Which of these 10 films with (11-20) faces has a surface energy of 1.856 J/m²? We accept anything within 0.070 J/m² and check candidates one by one with LDA calculations in VASP 6.6.1. We start from what earlier calculations tell us about the mean nearest-neighbour distance of each candidate:

```
candidate        crystal structure   film  mean nearest-neighbour distance (Å)
MgZnO2(11-20)                 R-3m  5.9 Å                                1.985
CoNiSi4(11-20)                R-3m  3.7 Å                                2.263
GeSn2C(11-20)                  R3m  7.7 Å                                2.258
Pb2SeS(11-20)                  R3m  4.2 Å                                2.707
ZnPd(11-20)                   R-3m  5.7 Å                                2.504
MgCdTe2(11-20)                P3m1  9.1 Å                                2.727
TaMoC2(11-20)                P-6m2  8.8 Å                                2.102
Al6NiRu(11-20)               P-6m2  8.4 Å                                2.428
LiAsO3(11-20)                  R-3  7.2 Å                                1.800
CdPbTeSe(11-20)                R3m  8.5 Å                                2.729
```

For films with (11-20) faces, earlier results suggest that a larger mean nearest-neighbour distance mostly goes with a lower surface energy. That tells us which candidate to try. Starting with MgZnO2(11-20), the surface energy is 2.056 J/m². The result exceeds the target, so a larger mean nearest-neighbour distance is needed. TaMoC2(11-20) has 2.102 Å and gives 3.477 J/m². That went the wrong way: TaMoC2(11-20) took us away from the target. The mean nearest-neighbour distance is only a rough guide. A candidate with a larger mean nearest-neighbour distance should bring the value down. The next one is Pb2SeS(11-20), whose mean nearest-neighbour distance is 2.707 Å, and it gives 0.347 J/m². A straight line through the last two results puts the target at a mean nearest-neighbour distance of about 2.415 Å. Of the crystals left, Al6NiRu(11-20) comes closest with 2.428 Å, and it gives 1.396 J/m². From the last two results, a straight line says we need a mean nearest-neighbour distance of roughly 2.306 Å. Among the remaining crystals, CoNiSi4(11-20) is nearest with 2.263 Å. Its result is 1.832 J/m². That matches the target of 1.856 J/m², and we can stop after five runs.